### Finding a crystal with a given mean nearest-neighbour distance among crystals of space group Imm2 that contain phosphorus

We are looking for a crystal among 11 crystals of space group Imm2 that contain phosphorus whose mean nearest-neighbour distance is 2.173 Å to within 0.030 Å. The mean nearest-neighbour distance is calculated for one candidate after another, using PET-OMAD-S in UPET 0.3.1. Here are the candidates with their mean atomic mass, which is known in advance.

```
candidate	mean atomic mass (u)
Al2Ga2InP5	46
Ga5Bi3P2	104
In8Sb6AsP	110
Ga2InP3	58
TaNbP2	84
Al4GaP5	33
TaNbAsP	95
Ga3SbAsP	73
Al3SbAsP	51
B3PN2	15
B5P3N2	17
```

Our choice was guided by earlier results for crystals of space group Imm2 that contain phosphorus, which show that those with a higher mean atomic mass mostly also have a larger mean nearest-neighbour distance.

We begin the search with TaNbAsP and obtain a mean nearest-neighbour distance of 2.536 Å.

That is too high. The next candidate should have a lower mean atomic mass, so we choose Ga2InP3, with 58 u, and obtain 2.383 Å.

We need to bring the value down, so the next crystal should have a lower mean atomic mass. We pick Al4GaP5 (33 u) and get 2.364 Å.

Since we are above the target, we look for a lower mean atomic mass. For B3PN2 it is 15 u, and the result is 1.644 Å.

If the result changes linearly with the mean atomic mass through the last two points, the target lies at about 28 u. We therefore take B5P3N2, whose mean atomic mass of 17 u is the closest left, and get 1.710 Å.

At this point the search comes to an end. The rule and the results so far call for a mean atomic mass between 17 u and 33 u, but every candidate still untried lies outside that range. The closest value obtained was 2.364 Å, for Al4GaP5.